Using EAM in LAMMPS 22 Jul 2025, we search for the biaxial strain in the (110) plane at which the volume per atom of W (bcc) comes to 15.764 Å³, allowing a deviation of 0.020 Å³. The calculations cover only the settings -0.75, 0, +0.75 and +1.5 %.

The first run, at -0.75 %, gives 15.336 Å³.

The value so far is too low. Since stretching a crystal usually gives it more volume, the next run moves to 0 %, which gives 15.480 Å³.

A straight line through the two latest runs meets the target near +1.48 %. The closest setting on offer is +1.5 %. It returns 15.759 Å³.

The result is close enough to the target of 15.764 Å³, so no further run is needed.